Which of these 11 films that contain silicon reaches a work function of 4.3 eV, within 0.1 eV? We find out by running PBE in GPAW on one candidate after another.

For reference, these are the mean nearest-neighbour distances of the candidates from earlier calculations.

```
candidate       crystal structure                    film  mean nearest-neighbour distance (Å)
LaPt2SiGe(100)             P4/nmm                   8.7 Å                               2.6005
SiPbC2(11-20)                P3m1                   8.5 Å                               2.0015
HfPtSi(010)                  Pnma                   7.8 Å                               2.5348
Si2Pb(11-20)                 P3m1                   6.3 Å                               2.5277
WSiGe(110)                   I4mm                  11.5 Å                               2.5683
NiRuSiGe(001)              P2_1/m                  19.4 Å                               2.3610
W3Si4Ge2(010)                C2/m                   6.9 Å                               2.5423
YGaSi(11-20)                    –  8 Å, Si at the surface                               2.6785
TaSiAs(100)                P4/nmm                   8.8 Å                               2.5901
PdSi(100)                  P4/nmm                  13.6 Å                               2.4556
NiPtSi(110)          half-Heusler                   3.9 Å                               2.3725
```

The choice is guided by earlier results for films that contain silicon, in which those with a larger mean nearest-neighbour distance mostly have a smaller work function. Starting with Si2Pb(11-20), we get 4.6 eV. Too high, so we move to a larger mean nearest-neighbour distance and try YGaSi(11-20) (2.6785 Å), which gives 4.1 eV. By a linear estimate, the target should sit at a mean nearest-neighbour distance near 2.6182 Å. So we try LaPt2SiGe(100), whose mean nearest-neighbour distance of 2.6005 Å is closest, and obtain 4.0 eV. The rule of thumb fails for LaPt2SiGe(100), whose result moves away from the target. The mean nearest-neighbour distance is not everything, so the search goes on. Since the result is below the target, we pick HfPtSi(010), with a smaller mean nearest-neighbour distance of 2.5348 Å. Result: 4.5 eV. The last two results, joined by a straight line, suggest a mean nearest-neighbour distance of about 2.5611 Å. Nearest among the rest is WSiGe(110) with 2.5683 Å, and it comes out at 4.3 eV. Close enough to 4.3 eV. This crystal is the one we were after.